Which of 15 crystals of space group Cm has an effective electron mass of 0.14 mₑ, within 0.02 mₑ? The effective electron mass is calculated for one candidate at a time with PBE in the unnamed code. Earlier calculations provide the minimum direct gap for every candidate, as shown in the following table.

| candidate | minimum direct gap (eV) |
|---|---|
| Mg3Cd2Te3Se2 | 1.294 |
| MgCd4Te4S | 0.806 |
| Sc2AlGaInN5 | 2.004 |
| GePb4Te2Se3 | 0.485 |
| Al2B3P2N3 | 1.568 |
| AlGaIn4N6 | 0.363 |
| In2SiGeO7 | 2.256 |
| AlGaIn2S6 | 1.329 |
| Sc2Al3BN6 | 2.875 |
| GaIn2P3 | 0.660 |
| Y2GeSnO7 | 3.381 |
| Sn4Se5S3 | 0.415 |
| Ga5InP6 | 1.107 |
| MgHgS2 | 0.948 |
| Cd5Se2S3 | 0.736 |

Among crystals of space group Cm, a larger minimum direct gap has mostly gone with a larger effective electron mass in earlier results. This trend guides the choice of candidates.

The search begins with Ga5InP6, which gives 0.09 mₑ.

The result is below the target. The search therefore moves to a crystal with a larger minimum direct gap, AlGaIn2S6 (1.329 eV), which gives 0.17 mₑ.

The last two results, joined by a straight line, meet the target at a minimum direct gap of about 1.246 eV. Of the remaining crystals, Mg3Cd2Te3Se2 (1.294 eV) is closest. It gives 0.14 mₑ.

That meets the target of 0.14 mₑ within the tolerance, and the search stops after three runs.